Searching among crystals of three elements for a given electronic permittivity

The task is to find, among 9 crystals of three elements, a crystal whose electronic permittivity is 2.2 within 0.2. Each candidate is calculated in turn with PBE, using the unnamed plane-wave code. We begin with the minimum direct gap of each candidate, known from previous calculations and set out below.

```
candidate,structure,minimum direct gap (eV)
MgCdTe2,Cm,1.362
KScF4,I-4m2,6.126
CdZnS2,P-4m2,1.368
SiPN3,Amm2,1.552
Na4LiBr5,I4/mmm,4.065
RbKCl2,P4/mmm,4.883
SrPbCl4,R-3m,4.148
Sc3In2N5,R-3m,1.868
Si7SnC8,R3m,2.064
```

In earlier results for crystals of three elements, those with a larger minimum direct gap have mostly had a lower electronic permittivity, so we choose candidates with this in mind.

We begin with Na4LiBr5, and its electronic permittivity is found to be 2.9. That is too high, so we turn to a crystal with a larger minimum direct gap: RbKCl2, whose minimum direct gap is 4.883 eV. It gives 2.3. The answer is RbKCl2, which gives 2.3. This took two runs.